## Screening of crystals that contain tantalum for a target Young's modulus

This search looked for a crystal among 16 crystals that contain tantalum with a Young's modulus of 568.2 GPa, within 20.0 GPa. The Young's modulus was computed one candidate at a time, with PBEsol in the unnamed plane-wave code.

Earlier calculations had given the formation energy for each candidate, as shown in the following table.

| candidate | formation energy (eV/atom) |
|---|---|
| TaNbN2 (Amm2) | -1.29 |
| Hf2Ta3 (C2/m) | 0.11 |
| Ti3TaSi4 (Pmm2) | -0.52 |
| TaSi3C4 (P3m1) | -0.07 |
| TiTaMo2Si4 (Pmm2) | -0.40 |
| TaMoN2 (P-6m2) | -0.87 |
| TaPt (P4/nmm) | -0.62 |
| Ta5NbN6 (P-62m) | -1.26 |
| TaPt (P4/mmm) | -0.67 |
| TaIr (P4/mmm) | -0.59 |
| TaNi (P4/nmm) | -0.26 |
| TaNb5N6 (P-62m) | -1.31 |
| TaRh (P4/mmm) | -0.48 |
| TaNb2CN2 (Amm2) | -1.00 |
| TaNi2Si2 (I4/mmm) | -0.58 |
| Ta3Nb (Fm-3m) | 0.00 |

Among crystals that contain tantalum, a higher formation energy had mostly come with a lower Young's modulus in earlier results, so this trend was followed when picking candidates.

I started with TaNi, which gave 231.7 GPa. To bring the value up, a candidate with a lower formation energy was needed. The choice was Ta5NbN6, at -1.26 eV/atom, and its result was 558.9 GPa. This identified the crystal that had been sought, so no more candidates were checked.